Share of W replaced by Mn as a route to a target lattice parameter b in Ni3W4 (Fmm2)

For Ni3W4 (Fmm2), the aim is a lattice parameter b of 3.764 Å, within 0.020 Å, and the share of W replaced by Mn needed for it is sought through calculations with PBE in the unnamed plane-wave code. Runs could be performed at 0, 6.25, 12.5 and 25 % and at no other settings.

Starting at 6.25 %, the value obtained is 4.101 Å. The value exceeds the target, and with only one run the direction is unknown. A second run at 0 % gives 4.141 Å. On the opposite side, at 12.5 %, the value becomes 4.026 Å, the previous step having gone the wrong way. Continuing in the same direction to 25 % gives 3.769 Å, since the last step did not go far enough. Since this is within the tolerance of the target value, the search was complete after four runs.